**Target volume per atom: a search through crystals of space group P4mm**

Aim of this series: pick out, from 9 crystals of space group P4mm, a crystal with a volume per atom of 14.601 Å³ within 0.500 Å³, calculating one candidate at a time with PBEsol in VASP 6.6.1. Known beforehand, the mean atomic mass of each candidate is listed below.

```
candidate    mean atomic mass (u)
ZrNiSi2                      51.5
SmYAu2Bi4                   183.6
YbZrWO6                      60.5
TiNi3Ru3Mo                   77.9
VSiGe                        50.6
HfTiCu3                      83.4
TiVCu3Pb3                   113.9
Al3CoPtRh                    73.0
BeSn2Pb2Te5                 129.9
```

For crystals of space group P4mm, earlier results showed mean atomic mass and volume per atom rising together: where the mean atomic mass was higher, the volume per atom was mostly larger as well. The candidates were chosen accordingly. First candidate: VSiGe. Its volume per atom came out as 13.394 Å³. To bring the value up toward the target, a higher mean atomic mass was tried: YbZrWO6, at 60.5 u, which gave 13.472 Å³. Below target, so the search went to Al3CoPtRh, whose mean atomic mass of 73.0 u is higher. Result: 12.951 Å³. The run on Al3CoPtRh did not follow the rule of thumb and took the result away from the target. Other factors besides the mean atomic mass were at work. The search went on. Result too low. Moved to a higher mean atomic mass with HfTiCu3 (83.4 u): 14.308 Å³. The value fell within the tolerance, so the search ended with this crystal.